### Si5GeN8 (I-4): biaxial strain in the (001) plane needed for a given minimum direct gap

Goal: find the biaxial strain in the (001) plane at which the minimum direct gap of Si5GeN8 (I-4) reaches 3.50 eV, within 0.01 eV. Calculated with LDA in VASP 6.6.1. Relaxation was done separately, with PBEsol. The available settings are 0, +1, +2 and +3 %. Nothing in between can be run.

Started at 0 %. Result: 3.75 eV.

The value from the first run was too high. That run was already at an end of the available settings. So the search moves to the one side left. Next is +1 %, with 3.68 eV.

By a straight line through the last two points, the target lies at about +3.6 %. The run at +3 %, the closest setting available, gives 3.49 eV.

Result at +3 % is 3.49 eV. That meets 3.50 eV. Stopping here.